The study seeks the strain along [0001] under uniaxial stress at which Si4GeC3 (P6_3mc) has a density of 3.773 g/cm³, within 0.006 g/cm³. We run PBEsol in VASP 6.6.1 to find it. Runs are available at -4.5, -3, -1.5 and 0 % and at no other setting.

Our first run uses −1.5 % and returns 3.695 g/cm³. With the value too low, the study turns to the side that the physics favours, because stretching a crystal usually lowers its density. It runs −3 % and obtains 3.735 g/cm³.

A straight line through the two latest points meets the target near −4.4 %. At −4.5 %, the closest available setting, we obtain 3.775 g/cm³. That meets the target of 3.773 g/cm³ within the tolerance, and the search stops after three runs.